## Searching among crystals of space group R3m for a given volume per atom

This search runs through 8 crystals of space group R3m to find a volume per atom of 27.87 Å³, allowing 0.70 Å³. Calculations with r2SCAN in the unnamed code are done for one crystal at a time. Known values of mean atomic mass for the candidates are listed below.

\begin{tabular}{lr}
\hline
candidate & mean atomic mass (u) \\
\hline
ZrHf6C4N3 & 89 \\
TiWPC & 69 \\
HfAlCN & 58 \\
ZnAlAsS & 50 \\
GaCuTe2 & 97 \\
Si7GeC8 & 23 \\
Si7Ge & 34 \\
Ga2In2Bi2SbAs & 123 \\
\hline
\end{tabular}

In earlier results for crystals of space group R3m, the mean atomic mass and the volume per atom mostly rise together: a higher mean atomic mass comes with a larger volume per atom. The search uses this.

The calculation for HfAlCN, the first candidate, yields 10.74 Å³.

Since the value is too low, the search moves to a higher mean atomic mass. Ga2In2Bi2SbAs, with 123 u, gives 32.10 Å³.

Since the value is too high, the search moves to a lower mean atomic mass. GaCuTe2, with 97 u, gives 27.52 Å³.

The target was 27.87 Å³. This crystal meets it within the tolerance, so the search stops here.